### Finding the strain along [001] under uniaxial stress that gives CoRu7 (P4/mmm) a chosen mean nearest-neighbour distance

For CoRu7 (P4/mmm), the mean nearest-neighbour distance should reach 2.6550 Å, within 0.0002 Å. The task is to find the strain along [001] under uniaxial stress at which this happens. Each run is a SevenNet-l3i5 calculation in SevenNet. Results can be computed for -0.8, 0, +0.8 and +1.6 %, but not for any other setting.

At 0 %, the first run gives 2.6546 Å. The result is below the target. With only one run, the direction is not yet known. A second run at +1.6 % gives 2.6459 Å.

The value moved away from the target. I therefore switched to the other side, to -0.8 %. The result is 2.6551 Å. This result is within the tolerance of the target. The search ends here. An interpolation between the runs gives about -0.640 % for exactly 2.6550 Å.